A search over crystals that contain indium for a set maximum zone-centre phonon frequency without LO shift

We have 10 crystals that contain indium. We look for one with a maximum zone-centre phonon frequency without LO shift of 441.27 cm⁻¹, within 20.00 cm⁻¹. Each candidate is calculated separately with PET-OMat-S+D3(BJ), using UPET.

From earlier calculations, each candidate has a known volume per atom. The table gives them.

```
candidate           volume per atom (Å³)
LiIn5Te8 (C2)                      34.11
ScAlIn2N4 (R3m)                    11.21
Al5InP6 (C222)                     21.02
In8Te2Se3S3 (Cm)                   29.76
GaIn5Te2Se4 (Cm)                   30.33
AlGaIn2As4 (P-4m2)                 25.57
InCuSe2 (I-42d)                    24.34
Al2Ga5InAs8 (Cm)                   23.56
InB5N6 (P-62m)                      9.87
GaIn4Sb3As2 (Cm)                   31.07
```

To choose, we look at earlier results for crystals that contain indium. There, a lower maximum zone-centre phonon frequency without LO shift mostly goes with a larger volume per atom. The first candidate is AlGaIn2As4. Its maximum zone-centre phonon frequency without LO shift comes out as 353.45 cm⁻¹. The value falls short of the target. Next is Al2Ga5InAs8, with a smaller volume per atom, namely 23.56 Å³. The calculation gives 366.26 cm⁻¹. A straight line through the last two results puts the target at a volume per atom of about 11.79 Å³. Of the crystals left, ScAlIn2N4 comes nearest, with 11.21 Å³. It gives 647.83 cm⁻¹. The last two results define a straight line. On it, the target falls at a volume per atom of about 20.27 Å³. Al5InP6 comes closest, with 21.02 Å³, and gives 450.96 cm⁻¹. This matches the target of 441.27 cm⁻¹, so this crystal is the answer.